### The density of SiS2 (Ibam) as the share of S replaced by Te is varied

This section finds the share of S replaced by Te that gives SiS2 (Ibam) a density of 2.094 g/cm³, within 0.100 g/cm³. All runs used r2SCAN+D3(BJ) as implemented in the unnamed plane-wave code. Only 0, 25, 50, 75 and 100 % are available as settings for the runs.

We started at 75 %. This gives 3.945 g/cm³. The value exceeds the target. A second run at 100 % gives 4.518 g/cm³. Since the result moved away from the target, we tried 25 % instead. It gives 2.787 g/cm³. We went further in the same direction, to 0 %. This gives 2.103 g/cm³. The search stops here, since the result matches 2.094 g/cm³ within the tolerance.